Search among crystals of space group P3m1 for a target density

The question was which of 13 crystals of space group P3m1 came to a density of 4.59 g/cm³, within 0.20 g/cm³. Candidates were calculated one after the other with PET-MAD-S 1.6 in UPET 0.3.1.

The table gives the known mean atomic mass of every candidate.

\begin{tabular}{lr}
\hline
candidate & mean atomic mass (u) \\
\hline
MgCd5Te6 & 112.7 \\
Ga2In4Sb3As3 & 99.1 \\
InCuPdBi & 123.4 \\
Lu2YSc3O9 & 47.8 \\
Ge5SnTeSe5 & 83.7 \\
GaInBi2 & 150.6 \\
TiCoNiSi6 & 37.1 \\
YScIn2N4 & 52.4 \\
LaZnAgAs2 & 92.4 \\
Y3Al3Ga2N8 & 37.4 \\
Ta3NbNi8 & 92.1 \\
Si4GeSn3 & 67.6 \\
ScGaBN3 & 27.9 \\
\hline
\end{tabular}

Among crystals of space group P3m1, a higher mean atomic mass had mostly gone with a higher density in earlier results. The search was steered by this. A first calculation on LaZnAgAs2 gave a density of 6.75 g/cm³. Since the value was too high, the next candidate needed a lower mean atomic mass. YScIn2N4, at 52.4 u, was run and gave 5.52 g/cm³. Too high, so a crystal with a lower mean atomic mass was taken next: TiCoNiSi6 (mean atomic mass 37.1 u). It gave 4.43 g/cm³. That matched the target of 4.59 g/cm³ within the tolerance, and the search among crystals stopped here.